The question here is which of 12 films with (001) faces has an electron affinity of 4.16 eV, within 0.05 eV, with the electron affinity calculated for one candidate at a time at the HSE06 level in VASP. Before these calculations, all structures were relaxed using r2SCAN.

Previous calculations have established the band gap for each candidate, and the table that follows gathers these results.

| candidate | crystal structure | film | band gap (eV) |
|---|---|---|---|
| Cd3Se2S(001) | Immm | 17.7 Å | 0.23 |
| Li2TiF6(001) | P4_2/mnm | 18.1 Å | 6.70 |
| SnSe(001) | rock salt | 12.0 Å | 1.08 |
| SiSn(001) | Pmma | 6.1 Å, H-capped | 1.78 |
| PbS(001) | rock salt | 14.9 Å | 1.37 |
| GeSn(001) | Pmma | 12.3 Å, H-capped | 0.57 |
| RuS2(001) | Pa-3 | 5.6 Å | 2.03 |
| BaCeO3(001) | Pnma | 12.4 Å | 4.05 |
| GaAs(001) | Pa-3 | 6.9 Å | 1.96 |
| ScNbO4(001) | P2/c | 10.1 Å | 4.58 |
| Rb2CuBr2Cl2(001) | Cmce | 3.6 Å | 2.69 |
| TiGeO4(001) | P2_1/c | 9.8 Å | 3.64 |

Among films with (001) faces, earlier results indicate that a larger band gap mostly goes together with a smaller electron affinity, which served as a guide in selecting the next candidate.

The first candidate is Cd3Se2S(001), whose electron affinity comes out as 5.16 eV.

Because the last value is too high, Rb2CuBr2Cl2(001) is chosen next for its larger band gap of 2.69 eV, yielding 4.15 eV.

As this result meets the target within the tolerance, this crystal is the one being looked for, and the search was complete after two runs.